We search 9 crystals of three elements for a mean nearest-neighbour distance of 3.11 Å, within 0.05 Å, using PET-OMat-S calculations in UPET, one candidate after another.

For every candidate, the mean atomic mass is already available:

```
candidate,mean atomic mass (u)
TiIr4Mo (F-43m),152.12
VCrB2 (Amm2),31.14
TaNbRh6 (P4/mmm),111.41
ZrSiO4 (F-43m),30.55
MgIn2Sn (Cmmm),93.16
Ti2CuRu (P4mm),65.09
Mn2ZnNi (P4/mmm),58.49
CsTlBr3 (Fm-3m),115.40
CoNiSi (half-Heusler),48.57
```

Earlier results for crystals of three elements show that those with a higher mean atomic mass mostly have a larger mean nearest-neighbour distance, and this guides the choice.

The first candidate is VCrB2, with a mean nearest-neighbour distance of 1.98 Å. That is too low, so the next candidate should have a higher mean atomic mass: CsTlBr3, with 115.40 u. It gives 3.11 Å. This crystal matches the target of 3.11 Å within the tolerance, so it is the one we were looking for.